# NbPt2Te4S2 (P3m1): reaching a target volume per atom by varying the biaxial strain in the (0001) plane

The question here is at which biaxial strain in the (0001) plane the volume per atom of NbPt2Te4S2 (P3m1) reaches 22.67 Å³, within 0.02 Å³. Calculations with PBE+D3(BJ) in VASP 6.6.1 answer it. Since the calculations can only be done at -1, 0, +1 and +2 %, the question really comes down to which of these settings gets closest.

Starting at 0 %, the value is 22.51 Å³. The current result is too low, and stretching a crystal usually gives it more volume. Putting those two together, the next setting to try was +1 %. It gave 22.66 Å³. This result is within the tolerance, which ends the search.